Share of Hf replaced by Nb needed to reach a target elastic constant C13 in HfB2 (P6/mmm)

Using PBEsol in VASP, we determine at which share of Hf replaced by Nb the elastic constant C13 of HfB2 (P6/mmm) comes to 133.56 GPa, within 4.00 GPa. For this question, results exist at 0, 25, 75 and 100 % only.

A first calculation at 75 % yields 181.88 GPa.

Since the result is too high and a single run gives no direction, the next calculation is at 0 %. The result is 133.41 GPa.

This is within the tolerance, so the search ends here.